The task is to find the biaxial strain in the (11-20) plane at which NiBi (NiAs type) has a Fermi velocity of 6.14 ×10⁵ m/s, to within 0.01 ×10⁵ m/s. The calculations use PBEsol in VASP. The choice of settings is limited to -1.6, -0.8, 0, +0.8 and +1.6 %.

Starting at -0.8 % gives 6.11 ×10⁵ m/s.

Too low, but a single point does not tell the direction. The second run, at 0 %, gives 6.08 ×10⁵ m/s.

A straight line through the last two points hits the target at about -1.60 %. At -1.6 %, the closest available, we obtain 6.14 ×10⁵ m/s.

This meets the target of 6.14 ×10⁵ m/s within the tolerance, and the search stops.

All runs from this section are collected in the following table in the order they were carried out.

| strain (%) | mean Fermi velocity (×10⁵ m/s) |
|---|---|
| -0.8 | 6.11 |
| 0 | 6.08 |
| -1.6 | 6.14 |